This record addresses the following question: which of 11 crystals that contain aluminium has an effective hole mass of 0.314 mₑ, within 0.070 mₑ? The effective hole mass is calculated for one candidate at a time with r2SCAN in the unnamed code. Earlier calculations give the following values of band gap for the candidates.

| candidate | band gap (eV) |
|---|---|
| Al2CuAuS4 (I-4) | 1.69 |
| Al2GaCd3Sb3Te3 (Cm) | 1.04 |
| AlAuS2 (I-42d) | 1.27 |
| ScAl2GaN4 (P4/mmm) | 1.23 |
| Al4SeC2S (I-4) | 1.87 |
| LuAl3O6 (R3) | 5.90 |
| Al4HgAs4Se (R3m) | 1.52 |
| Zn2AlCuS4 (I-42m) | 2.20 |
| ScAlO3 (cubic perovskite) | 1.82 |
| ScAl2InO6 (R3) | 4.19 |
| Y2AlGaO6 (R3) | 5.74 |

Among crystals that contain aluminium, a larger band gap has mostly gone with a larger effective hole mass in earlier results, and the search uses this as a guide.

The first candidate is ScAl2InO6, with an effective hole mass of 2.014 mₑ. The value is above the target. Next comes a crystal with a smaller band gap: Al2GaCd3Sb3Te3, at 1.04 eV. Its result is 0.164 mₑ. The straight line through the two most recent results reaches the target at a band gap of about 1.30 eV. AlAuS2, whose band gap of 1.27 eV is nearest, yields 0.765 mₑ. As the result exceeds the target, the next candidate should have a smaller band gap. ScAl2GaN4, with 1.23 eV, yields 0.361 mₑ. The result is close enough to 0.314 mₑ, so this is the crystal that was looked for. The search took four runs.